**Finding the strain along [010] under uniaxial stress at which NaNO2 (Imm2) reached the volume per atom we wanted**

What we set out to find was the strain along [010] under uniaxial stress that brought the volume per atom of NaNO2 (Imm2) to 13.344 Å³ within 0.005 Å³, using PBEsol calculations in Quantum ESPRESSO 7.5. Only the settings -0.8, 0, +0.8 and +1.6 % are admissible for the calculations.

We started at 0 % and got 13.374 Å³. Since stretching a crystal usually gives it more volume, and our value was too high, we went to -0.8 % next. It came out at 13.345 Å³. That fell inside the tolerance, and we were done after two runs.